## Searching crystals of space group P-6m2 that contain carbon for a wanted density

To find which of 11 crystals of space group P-6m2 that contain carbon has a density of 4.168 g/cm³ within 0.400 g/cm³, we run MACE-MPA-0 calculations in MACE 0.3.16, one candidate at a time. The candidates and their known mean atomic mass are as follows.

```
candidate	mean atomic mass (u)
NbW4C5	89
AlCu2BC2	31
RuMoCN	56
Hf6AlSiC4	98
Ta3NbC4	85
Na2AlBC2	18
TiNb3C2N2	47
Nb2W3C2N3	80
TaNb3C4	63
Al3InC3	33
MgSc2C2	28
```

The choice is guided by earlier results for crystals of space group P-6m2 that contain carbon: those whose mean atomic mass is higher mostly have a density that is higher.

1. We begin with TiNb3C2N2, whose density comes out as 7.282 g/cm³.
2. Since the result is above the target, the next candidate should have a lower mean atomic mass. We pick MgSc2C2 (28 u), which gives 3.043 g/cm³.
3. A linear estimate from the last two results points to a mean atomic mass near 33 u. The nearest remaining candidate is Al3InC3, at 33 u, which yields 4.026 g/cm³.

This crystal fits the target of 4.168 g/cm³, which ends the search.